Among 11 crystals that contain tungsten, we seek one whose formation energy equals −0.9149 eV/atom within 0.0400 eV/atom, evaluating the candidates one after another with rev-vdW-DF2 in Quantum ESPRESSO. Earlier calculations provide the mean nearest-neighbour distance for every candidate, as summarised below.

| candidate | structure | mean nearest-neighbour distance (Å) |
|---|---|---|
| W3MoTe4Se4 | P3m1 | 2.6253 |
| WMoTe4 | Cm | 2.7397 |
| WMoTe3Se | P-3m1 | 2.6796 |
| Ti3WTe6Se2 | P3m1 | 2.7031 |
| WSnTe4 | Pmn2_1 | 2.7552 |
| WMoTe3S | Imm2 | 2.6296 |
| Zr2TiWSe8 | C2/m | 2.5912 |
| W4PI | P4mm | 2.7087 |
| NbReWMoS8 | Pmm2 | 2.4113 |
| NbWSe3S | P3m1 | 2.5291 |
| W2Se3S | R3m | 2.4881 |

Previous results for crystals that contain tungsten suggest that their formation energy mostly rises with the mean nearest-neighbour distance, being higher where the mean nearest-neighbour distance is larger. This relation guided which candidates were tried.

Starting with W4PI, the calculated formation energy is 0.2035 eV/atom. Since the result lies above the target, we turn to a crystal with a smaller mean nearest-neighbour distance, namely NbReWMoS8 (2.4113 Å), which yields −0.9310 eV/atom. The search thus ends with this crystal as the one that was sought.